The goal is a lattice parameter b of 7.43 Å for K2CuAs (Cmcm), within 0.01 Å. We vary the pressure and calculate with optB88-vdW in SIESTA. Calculations are available only at 0, 1.5, 3 and 4.5 GPa.

We start at 0 GPa. This gives 7.60 Å.

So far the value is too high. The next setting is 3 GPa, chosen because pressure usually shortens the lattice parameters. It gives 7.43 Å.

It matches the target of 7.43 Å within the tolerance. No further runs are needed.